Calculations with revPBE in VASP, carried out for one candidate at a time, are used to find which of 10 crystals that contain cadmium has a volume per atom of 37.31 Å³ within 0.70 Å³. For each candidate, the mean atomic mass is available in advance:

```json
[
  {"candidate": "CdS", "structure": "zinc blende", "mean atomic mass (u)": 72.2},
  {"candidate": "CdS", "structure": "wurtzite", "mean atomic mass (u)": 72.2},
  {"candidate": "CdSe", "structure": "rock salt", "mean atomic mass (u)": 95.7},
  {"candidate": "CdO", "structure": "rock salt", "mean atomic mass (u)": 64.2},
  {"candidate": "Cd2C", "structure": "antifluorite", "mean atomic mass (u)": 78.9},
  {"candidate": "CdCu2SnTe4", "structure": "I-42m", "mean atomic mass (u)": 108.6},
  {"candidate": "CdF2", "structure": "fluorite", "mean atomic mass (u)": 50.1},
  {"candidate": "CdO", "structure": "wurtzite", "mean atomic mass (u)": 64.2},
  {"candidate": "CdSe", "structure": "zinc blende", "mean atomic mass (u)": 95.7},
  {"candidate": "CdTe", "structure": "zinc blende", "mean atomic mass (u)": 120.0}
]
```

In earlier work on crystals that contain cadmium, crystals with a higher mean atomic mass were mostly found to have a larger volume per atom. The search uses this tendency to select candidates.

CdO (wurtzite) is taken first and gives 17.56 Å³. As the result falls short of the target, the next candidate has a higher mean atomic mass. This is CdTe, at 120.0 u, which gives 37.50 Å³. The result matches the target of 37.31 Å³ within the tolerance, so this is the crystal that was looked for.